**Choosing pressure to set the band gap of H3C5 (P2_1/c)**

I search for the pressure that brings the band gap of H3C5 (P2_1/c) to 2.29 eV ± 0.02 eV, calculating with LDA in CP2K 2026.2. Before these calculations, all structures were relaxed with HSE06+D3. The settings I can compute are limited to 0, 2, 4 and 6 GPa.

I start at 4 GPa and obtain 2.15 eV. That is too low, and one run does not show which way to go, so I try 6 GPa. It gives 2.02 eV. The linear estimate from the last two runs is about 1.8 GPa. I run the closest setting, 2 GPa, and get 2.30 eV. The value is close enough to 2.29 eV, so I end the search after three runs.